The target for WMoC (Pca2_1) is a volume per atom of 12.361 Å³, within 0.008 Å³. The setting to find is the strain along [001] under uniaxial stress, and PBEsol calculations in VASP are used for it. The choice is limited to -1.6, -0.8, 0, +0.8 and +1.6 %. Settings in between can't be run.

The search begins at 0 %, with a result of 12.273 Å³.

The value so far is too low. Since stretching a crystal usually gives it more volume, the next setting to try is +1.6 %. It gives 12.356 Å³.

This meets the target, and we stop.